The aim is to find, among 10 crystals that contain hafnium, a crystal with a Young's modulus of 199 GPa within 10 GPa. Candidates are calculated one after another with MACE-MPA-0 in MACE. The table lists the volume per atom of each candidate, taken from earlier calculations.

| candidate | structure | volume per atom (Å³) |
|---|---|---|
| CaMgHf2P4 | P4/mmm | 19.232 |
| CaMgHfGe2 | Cmmm | 20.894 |
| ZrHfCoP | Pm | 16.286 |
| Hf2ZnHgO6 | R32 | 12.703 |
| HfTi4Al2N7 | R3m | 9.674 |
| ZrHfTi2N4 | Cm | 10.888 |
| HfVCN | R3m | 10.544 |
| ThHfPd6 | P6_3/mmc | 17.463 |
| Zr2HfCN2 | P3m1 | 12.278 |
| Hf3CN2 | P-3m1 | 11.870 |

For crystals that contain hafnium, earlier results suggest that the volume per atom and the Young's modulus tend to move in opposite directions. Candidates with a larger volume per atom are therefore expected to have a lower Young's modulus.

Calculating HfVCN first gives a Young's modulus of 338 GPa. To bring the value down, the search moves to a larger volume per atom. With 16.286 Å³, ZrHfCoP is chosen, and it gives 172 GPa. Since the value is too low, we turn to Zr2HfCN2, with a smaller volume per atom of 12.278 Å³. The result is 403 GPa. The result lies above the target. The next candidate therefore has a larger volume per atom: Hf2ZnHgO6, at 12.703 Å³, which gives 198 GPa. This crystal is the one that was looked for, and the search ends here.